**WSiO5 (I4mm): which pressure gave the volume per atom we were after**

What we set out to find was the pressure that brought the volume per atom of WSiO5 (I4mm) to 15.356 Å³ within 0.030 Å³, using vdW-DF2 calculations in SIESTA 5.4.2. Only the settings 0, 1.5, 3 and 6 GPa are admissible for the calculations.

The first run, at 0 GPa, gave 15.505 Å³. Since pressure lowers the volume per atom, and our value was too high, we went to 3 GPa next. It came out at 15.174 Å³.

A straight line through the last two runs reached the target at about 1.4 GPa. The nearest setting available was 1.5 GPa, and it gave 15.337 Å³. So we had hit the target within the tolerance and stopped.